Calculations with Stillinger-Weber, carried out in LAMMPS 22 Jul 2025, are used to find the strain along [11-20] under uniaxial stress that brings the volume per atom of ZnHgS2 (P3m1) to 22.22 Å³, within 0.02 Å³. Of all possible settings, only -3, -1.5, 0, +1.5 and +3 % are covered by calculations.

At 0 %, the starting point, the result is 22.31 Å³.

It is known that stretching a crystal usually gives it more volume. With the current value too high, the next run uses -3 % and yields 22.10 Å³.

A straight line through the last two runs reaches the target at about -1.3 %. The nearest available setting is -1.5 %, which gives 22.21 Å³.

That result meets the target of 22.22 Å³ within the tolerance, so no further runs are needed.